# On the strain along [0001] under uniaxial stress required for a prescribed band gap of AlBN2 (R3m)

For AlBN2 (R3m), the strain along [0001] under uniaxial stress is sought that yields a band gap of 2.975 eV, with a tolerance of 0.005 eV. Answers are obtained from PBEsol+D3(BJ) calculations carried out with Quantum ESPRESSO. Prior to these calculations, all structures had been relaxed using PBEsol. The set of settings at which runs were possible comprises -0.5, 0, +0.5 and +1 % and no others.

We begin at 0 %, which gives 3.010 eV.
The result exceeds the target. As the direction of the dependence is not yet known, a further run at +0.5 % is performed, yielding 2.975 eV.
This falls within the tolerance, and the search is accordingly concluded.